**Which of the point defects in crystals that contain tantalum has the wanted substitution energy?**

Which of 8 point defects in crystals that contain tantalum has a substitution energy of 4.9 eV, within 0.2 eV? We calculate the substitution energy with MACE-MPA-0 in MACE, one candidate at a time.

For each candidate we already have the change in volume per atom from previous calculations:

| candidate | crystal structure | defect | change in volume (%) |
|---|---|---|---|
| Ta2Ni | I4/mcm | Mn-doped, cell of 24 atoms | 0.374 |
| Ta4NbC5 | R-3m | Cl-doped, cell of 40 atoms | 2.126 |
| TiTa3Al2C2 | P3m1 | Ge-doped, cell of 32 atoms | 3.579 |
| TiTaAl4 | Amm2 | Sn-doped, cell of 36 atoms | 1.089 |
| TaMo4 | I4/m | Zr-doped, cell of 25 atoms | 0.658 |
| TaNbCN | P3m1 | Se-doped, cell of 36 atoms | 2.988 |
| Li3TaO4 | C2/c | Se-doped, cell of 32 atoms | 10.970 |
| TaNb3N4 | Cm | C-doped, cell of 24 atoms | 0.457 |

In earlier results for point defects in crystals that contain tantalum, the change in volume per atom and the substitution energy mostly rise together, so a larger change in volume per atom points to a higher substitution energy. This guides the choice.

1. We begin with Mn-doped Ta2Ni. Its substitution energy comes out as 0.5 eV.
2. Too low. The next choice is Se-doped Li3TaO4, with a larger change in volume per atom of 10.970 %, and it yields 5.3 eV.
3. That is too high. Moving to a smaller change in volume per atom, we take Ge-doped TiTa3Al2C2, whose change in volume per atom is 3.579 %. Its result is 4.8 eV.

This result meets the tolerance, so this crystal is the one we wanted.